# Screening of crystals of three elements for a target band gap

Among 11 crystals of three elements, a crystal with a band gap of 2.089 eV, within 0.100 eV, is sought. Candidates are calculated one after the other with G0W0@PBE in VASP. Relaxation of the crystal structures was carried out earlier with r2SCAN+rVV10.

The following table gives the mean atomic mass, already known, for each candidate.

| candidate | structure | mean atomic mass (u) |
|---|---|---|
| Mo4Te7Se | Pm | 113 |
| Ga2SeS | P-6m2 | 63 |
| GaBN2 | P-6m2 | 27 |
| Pb2SeS | P4mm | 131 |
| Sn2SeS | Pmc2_1 | 87 |
| Ge2SeS | Pmn2_1 | 64 |
| GaBN2 | Aem2 | 27 |
| Mo4Te5S3 | Cm | 93 |
| GeICl | Pnma | 78 |
| GeSn3Se4 | Pm | 93 |
| GaBN2 | P3m1 | 27 |

The selection is guided by a trend seen in earlier results for crystals of three elements: where the mean atomic mass is higher, the band gap is mostly smaller.

A first calculation was made for Pb2SeS, giving 0.461 eV. To bring the result up, a candidate with a lower mean atomic mass is needed. The next calculation is for Sn2SeS, with a mean atomic mass of 87 u, and gives 0.777 eV. The value is too low. The search moves to a lower mean atomic mass. For Ga2SeS, with 63 u, the result is 2.144 eV. Since this crystal meets the target, it is taken as the result of the search, which required three runs.